## Fe4Co2NiPt (C2/m): adjusting biaxial strain in the (001) plane to reach a given volume per atom

This entry determines, by EAM calculations in LAMMPS, the biaxial strain in the (001) plane at which Fe4Co2NiPt (C2/m) attains a volume per atom of 11.387 Å³ within 0.030 Å³. Only the settings -2, -1, 0, +1 and +2 % are open to calculation.

I start at 0 % and obtain 11.524 Å³. Because stretching a crystal usually gives it more volume, a value that is too high tells me which side to search. I choose −1 % and obtain 11.369 Å³. This is within the tolerance, so I stop here. Exactly 11.387 Å³ would, by interpolation between the runs, lie at about −0.88 %.